**Identifying a crystal with a specified band gap among films that contain aluminium**

We sought the crystal among 10 films that contain aluminium whose band gap is 0.50 eV, within 0.05 eV. The band gap was calculated for one candidate at a time with PBE in the unnamed plane-wave code.

Previous calculations give the mean nearest-neighbour distance of all candidates. They are summarised in the table that follows.

```
candidate           crystal structure    film  mean nearest-neighbour distance (Å)
Al2Ga2Sb3As(11-20)                R3m   6.5 Å                                 2.61
LaAl3Ag(100)                     I4mm  10.9 Å                                 2.75
AlGa4P5(100)                     Imm2   5.8 Å                                 2.36
AlGaTeO6(100)                 P-42_1m   6.9 Å                                 1.89
AlCo(110)                   CsCl type   4.0 Å                                 2.48
AlIn6(001)                       C2/m   9.4 Å                                 3.18
ZnAlInO4(11-20)                   R3m   4.9 Å                                 1.90
LiAl(110)                       Fd-3m  15.7 Å                                 2.73
Y2ScAlO6(11-20)                 P-6m2   7.1 Å                                 1.98
AlIn2SbP2(100)                   I4mm   3.7 Å                                 2.46
```

In earlier results for films that contain aluminium, crystals whose mean nearest-neighbour distance is larger mostly have a smaller band gap. We rely on this trend when selecting candidates.

For the first candidate, AlCo(110), the band gap came out as 0.00 eV. Since the value was below the target, we chose a crystal with a smaller mean nearest-neighbour distance. The choice was AlGa4P5(100), at 2.36 Å, which gave 0.53 eV. It is therefore the crystal that was looked for. The search required two runs.